Target volume per atom among crystals of space group Cm

The 13 crystals of space group Cm are searched for a volume per atom of 14.19 Å³, within 0.60 Å³, by calculating one candidate at a time with MACE-MPA-0 in MACE 0.3.16. The table gives the mean atomic mass, already known, for every candidate.

```
candidate    mean atomic mass (u)
Zn4Se3O                        64
MgZn4Cd3O8                     47
SiGe2SnS5                      50
Y3AlGaN5                       43
AlGa3SbAs3                     73
WMoAs2P2                       82
HfTi2Nb3C5N                    52
Al3GaSbAs2P                    57
ScAl7N8                        22
GaAl3As4                       56
In2AsP                         84
MgMnGe2N4                      35
Y2TaPO8                        43
```

The choice is guided by earlier results for crystals of space group Cm: where the mean atomic mass is higher, the volume per atom is mostly larger as well.

For SiGe2SnS5, the first candidate, the volume per atom is 22.44 Å³.

Too high, hence a lower mean atomic mass. ScAl7N8, at 22 u, gives 11.09 Å³.

A straight line through the last two points calls for a mean atomic mass of about 30 u. MgMnGe2N4, whose mean atomic mass is 35 u, comes nearest and gives 13.54 Å³.

To bring the value up, Y3AlGaN5 with a higher mean atomic mass (43 u) is calculated next: 12.89 Å³.

The result for Y3AlGaN5 goes the wrong way, showing that mean atomic mass is not all that counts. The search continues. Since the value is too low, the search moves to a higher mean atomic mass: MgZn4Cd3O8 (47 u), giving 13.93 Å³.

The result is within the tolerance, and this crystal is the one sought.